In this section I look among 11 films with (11-20) faces for one whose surface energy is 1.2 J/m², to within 0.1 J/m². Each candidate was calculated in turn with PET-MAD-S 1.6+D3(BJ), using UPET.

From earlier calculations, the mean nearest-neighbour distance of each candidate is already known. I list these values in the following table.

| candidate | crystal structure | film | mean nearest-neighbour distance (Å) |
|---|---|---|---|
| K5Br2Cl3(11-20) | R-3m | 9.0 Å | 3.08 |
| ZnHgTeSe(11-20) | R3m | 4.3 Å | 2.51 |
| HgSe(11-20) | wurtzite | 4.4 Å | 2.56 |
| SrBi2O6(11-20) | P-31m | 5.6 Å | 2.08 |
| GaAl3N4(11-20) | P3m1 | 7.9 Å | 1.84 |
| GaInSbAs(11-20) | R3m | 4.3 Å | 2.51 |
| Ga2S3(11-20) | R-3c | 12.4 Å | 2.26 |
| KBiS2(11-20) | R-3m | 12.3 Å | 2.74 |
| ZnAlPS(11-20) | R3m | 5.7 Å | 2.27 |
| In3SbAsP(11-20) | P3m1 | 4.4 Å | 2.58 |
| CsLaNF(11-20) | R3m | 3.9 Å | 2.40 |

For films with (11-20) faces, previous results indicate that the surface energy is mostly lower when the mean nearest-neighbour distance is larger. This tells me which candidate to take next. I began with In3SbAsP(11-20), for which the surface energy comes out as 0.6 J/m². The result is below the target. Moving to a smaller mean nearest-neighbour distance, I took ZnAlPS(11-20), at 2.27 Å, which gives 1.0 J/m². The straight line through the previous two points meets the target at a mean nearest-neighbour distance near 2.12 Å. I chose SrBi2O6(11-20), at 2.08 Å, as the nearest remaining candidate and found 1.2 J/m². This crystal is the one sought, and three runs were enough to find it.